Which of these 10 crystals that contain barium has a mean nearest-neighbour distance of 2.32 Å, within 0.05 Å? The mean nearest-neighbour distance is calculated with PBE in VASP 6.6.1, one candidate at a time. The table below gives the known mean atomic mass for each candidate.

```
candidate,structure,mean atomic mass (u)
BaFe2S4,I4/m,53.89
CsBaSb4,Pm,126.21
Ba4BiSb,I4mm,146.68
Ba3Ge2Pb7,C2/m,167.30
Ba2CuTe3,P-6,120.17
K2BaS2,P-3m1,55.93
Cs2Ba3Sr3,R3m,117.58
BaSrDySbO6,F-43m,60.52
BaNi2SiGe,I4mm,71.09
Ba7CaPb8O24,Pm-3m,76.07
```

For crystals that contain barium, earlier results point to a simple pattern: the mean atomic mass and the mean nearest-neighbour distance tend to rise together. A higher mean atomic mass mostly means a larger mean nearest-neighbour distance, and the choice follows from that.

1. First up is CsBaSb4, with a result of 3.17 Å.
2. That is above the target. Next comes Ba7CaPb8O24, with a lower mean atomic mass of 76.07 u, and it gives 2.35 Å.

That is close enough to 2.32 Å, which makes this the crystal the search was after.